**Density across crystals of space group P-43m: locating a target value**

Which of 11 crystals of space group P-43m reaches a density of 3.24 g/cm³, to within 0.09 g/cm³? Candidates are calculated in turn with rSCAN in GPAW. Known values of mean atomic mass for the candidates are as follows.

\begin{tabular}{lr}
\hline
candidate & mean atomic mass (u) \\
\hline
In4As3P & 89.38 \\
AlGa3P4 & 45.01 \\
Si4GeC3 & 27.63 \\
Si3C5 & 18.04 \\
Ga3InSb4 & 101.38 \\
Ge7C & 65.05 \\
KLi7O4 & 12.64 \\
TaCu3S4 & 62.48 \\
NbCu3Se4 & 74.93 \\
SiC7 & 14.02 \\
Cd4H5F3 & 42.64 \\
\hline
\end{tabular}

Earlier results show a trend among crystals of space group P-43m: the mean atomic mass and the density mostly rise together, so a higher mean atomic mass points to a higher density. The candidates are chosen accordingly. The first candidate is KLi7O4, with a density of 2.09 g/cm³. The next candidate, Cd4H5F3, has a higher mean atomic mass of 42.64 u, chosen because the last result was too low. Its result is 5.99 g/cm³. The last two results, taken along a straight line, suggest a mean atomic mass of roughly 21.49 u. Among the candidates left, Si3C5 with 18.04 u is the closest match and gives 3.27 g/cm³. This is the crystal sought, and the search ends.